**Looking through palladium-doped crystals for a wanted change in volume per atom**

Which of 13 palladium-doped crystals has a change in volume per atom of 1.1 %, within 0.1 %? The change in volume per atom is calculated with HSE06 in the unnamed plane-wave code, one candidate at a time.

Earlier calculations already give the distance to the site's neighbours of every candidate. Listed below.

\begin{tabular}{lrrr}
\hline
candidate & crystal structure & defect & mean distance to neighbours (Å) \\
\hline
NbN & WC type & Pd-doped, cell of 36 atoms & 2.377 \\
AlCu & C2/m & Pd-doped, cell of 30 atoms & 2.630 \\
VPt3 & I4/mmm & Pd-doped, cell of 32 atoms & 2.764 \\
W & bcc & Pd-doped, cell of 32 atoms & 2.762 \\
Bi2SeO2 & I4/mmm & Pd-doped, cell of 25 atoms & 2.511 \\
AgPt3 & Cu3Au type & Pd-doped, cell of 32 atoms & 2.802 \\
PtS & P4\_2/mmc & Pd-doped, cell of 32 atoms & 2.327 \\
SrNi2Ge & P6\_3/mmc & Pd-doped, cell of 32 atoms & 2.543 \\
PtMo3 & Pm-3n & Pd-doped, cell of 32 atoms & 2.764 \\
ZrO2 & P4\_2/nmc & Pd-doped, cell of 48 atoms & 1.994 \\
CdSiP2 & I-42d & Pd-doped, cell of 40 atoms & 2.386 \\
TiN & rock salt & Pd-doped, cell of 54 atoms & 2.311 \\
TiPt3 & P6\_3/mmc & Pd-doped, cell of 32 atoms & 2.762 \\
\hline
\end{tabular}

Earlier results for palladium-doped crystals show that those with a larger distance to the site's neighbours mostly have a smaller change in volume per atom. Used this to choose the next candidate. For Pd-doped AlCu, taken first, the calculated change in volume per atom is 0.8 %. Result below target. Next candidate Pd-doped SrNi2Ge, whose distance to the site's neighbours of 2.543 Å is smaller. It gives 1.1 %. This crystal meets the target of 1.1 %. Search ended after two runs.